## Target Fermi velocity of AlGaAsN (Pmm2): scan over strain along [100] under uniaxial stress

The task was to find the strain along [100] under uniaxial stress at which the Fermi velocity of AlGaAsN (Pmm2) reached 3.70 ×10⁵ m/s, within 0.06 ×10⁵ m/s. This was answered with calculations using LDA in VASP. Only the settings -0.75, 0, +0.75 and +1.5 % were accessible to the calculations.

The search began with a run at 0 % and a result of 4.43 ×10⁵ m/s.

Because the value was too high and one run could not tell the direction, the next run was placed at +1.5 %. It gave 3.74 ×10⁵ m/s. This was within the tolerance, and the search ended there.